Biaxial strain in the (001) plane and the density of Si2CN4 (Aea2)

The task is to find the biaxial strain in the (001) plane that brings the density of Si2CN4 (Aea2) to 2.13 g/cm³. A deviation of up to 0.01 g/cm³ is accepted. We use MACE-MPA-0 in MACE. We can compute results at 0, +1.2, +2.4 and +3.6 %, and at no other setting.

At 0 %, the first run yields 2.16 g/cm³. A value that is too high calls for a change of setting. Since stretching a crystal usually lowers its density, the change went toward +2.4 %. This gave 2.09 g/cm³.

The last two runs define a straight line. It meets the target near +1.0 %. The nearest setting we can use is +1.2 %, which gives 2.13 g/cm³. This meets the target of 2.13 g/cm³ within the tolerance. The search ends after three runs.